Which strain along [001] under uniaxial stress puts the volume per atom of CsAuCl3 (I4/mmm) at 29.21 Å³, allowing 0.03 Å³ either way? Runs with PBEsol in VASP provide the answer. Runs were possible at a fixed set of values, namely 0, +0.8, +1.6 and +2.4 %.

The first run, at 0 %, gives 29.03 Å³. So far the value is too low. Physics tells us that stretching a crystal usually gives it more volume. That points the search toward +0.8 %. The run there gives 29.21 Å³. It lies within the tolerance of the target. No further run is needed.